## Thickness of a film with (111) faces and the surface energy of Al3Co (Cu3Au type)

Goal: find the thickness of a film with (111) faces at which the surface energy of Al3Co (Cu3Au type) reaches 0.975 J/m², within 0.004 J/m². Calculations with PBEsol in GPAW are used to answer this. Of all possible settings, only 6.5, 8.7, 10.9 and 13 Å can be used in a run.

Starting point 6.5 Å yields 1.046 J/m². With the starting run at the edge of the range and its value too high, all remaining candidates lie on one side. Result for 8.7 Å: 0.996 J/m². The value moved toward the target without reaching it. A run further along, at 13 Å, returns 0.964 J/m². The target lies between the results at 8.7 Å and 13 Å, so the next run is at 10.9 Å, between the two. It gives 0.975 J/m². Close enough to 0.975 J/m². Done after four runs.

All runs described above are listed below in the order they were made.

```
thickness (Å)	surface energy (J/m²)
6.5	1.046
8.7	0.996
13	0.964
10.9	0.975
```